### Volume per atom of Si3SnO8 (C2/m) as a function of strain along [010] under uniaxial stress

Which strain along [010] under uniaxial stress brings the volume per atom of Si3SnO8 (C2/m) to 8.763 Å³? We accept results within 0.006 Å³. Each run is done with VASP 6.6.1 at the PBEsol level. The list of possible settings is fixed: -3, -2, -1 and 0 %. Runs at other settings are not possible.

At -3 %, the first calculation gives 8.752 Å³. The search stands at a value that is too low. It is known that stretching a crystal usually gives it more volume. Following that, the next setting is -1 %. It gives 8.815 Å³. The target lies between the results at -3 % and -1 %. So the next run is at -2 %, between them. It gives 8.782 Å³. -3 % and -2 % are neighbours among the available settings. Their results bracket the target of 8.763 Å³. Neither result is close enough. The better of the two is -3 %, which gives 8.752 Å³. On a straight line between them, the target would sit at about -2.6 %.